Candidates: 9 crystals of three elements. The elastic constant C12 of each is calculated in turn with RPBE in VASP until one reaches 26.61 GPa within 4.00 GPa. For each candidate, mean nearest-neighbour distance is already available from earlier calculations:

```
candidate          mean nearest-neighbour distance (Å)
Ga3BAs4 (P-43m)                                  2.306
Sc2SO2 (I4/mmm)                                  2.292
Sc2TeO2 (I4/mmm)                                 2.369
Ga3AlAs4 (P-43m)                                 2.505
Nb4C3N (Pm-3m)                                   2.256
Zn2TeSe (P3m1)                                   2.572
Al3As2P (I-4m2)                                  2.455
NaLaO2 (I4_1/amd)                                2.466
Ti4C3N (Pm-3m)                                   2.169
```

The choice of candidate follows a trend seen in earlier results for crystals of three elements. There, a larger mean nearest-neighbour distance mostly comes with a lower elastic constant C12.

1. Sc2TeO2 is calculated first. Its elastic constant C12 is 53.47 GPa.
2. To bring the value down, a crystal with a larger mean nearest-neighbour distance is taken: NaLaO2, at 2.466 Å. Its result is 82.23 GPa.
3. Contrary to expectation, the result for NaLaO2 moved away from the target. This shows that the mean nearest-neighbour distance does not account for everything. The search continues from here. Since the value exceeds the target, Zn2TeSe is chosen next for its larger mean nearest-neighbour distance of 2.572 Å. Result: 30.12 GPa.

The target of 26.61 GPa is met by this crystal, and the search stops here.